Target for Na2O (antifluorite): a minimum direct gap of 4.598 eV, within 0.030 eV. I change the pressure and calculate each setting with PBE0@PBE in GPAW. The crystal structures had been relaxed with PBEsol before these calculations. My runs have to be done at one of 0, 2.5, 5 and 7.5 GPa.

Run 1 at 2.5 GPa: 4.399 eV. That is too low, and one run does not tell me which way to go, so I made a second run at 0 GPa. It gives 4.184 eV. The last two runs, joined by a straight line, point to about 4.8 GPa. The closest I can take is 5 GPa, which gives 4.586 eV. Good enough: the result is within tolerance, and I made three runs in total.